Using MS2 in GPAW, I searched for the biaxial strain in the (001) plane that brings the minimum direct gap of Rb2Se (antifluorite) to 2.534 eV, within 0.007 eV. The settings are limited to -0.75, 0, +0.75 and +1.5 %, so any run has to use one of them.

The search began at +1.5 %, with a result of 2.477 eV. Starting from the extreme setting gave a result below the target, so there was only one direction left to go. I moved to +0.75 %, and the result was 2.514 eV. The last two runs put the target at about +0.34 % on a straight line. At 0 %, the nearest available setting, I got 2.550 eV. This search ended without a match. 0 % and +0.75 % are next to each other among the available settings, and their results enclose 2.534 eV, yet both fall outside the tolerance. I record 0 % as the closest, with 2.550 eV. Interpolating linearly between them puts the target at about +0.33 %.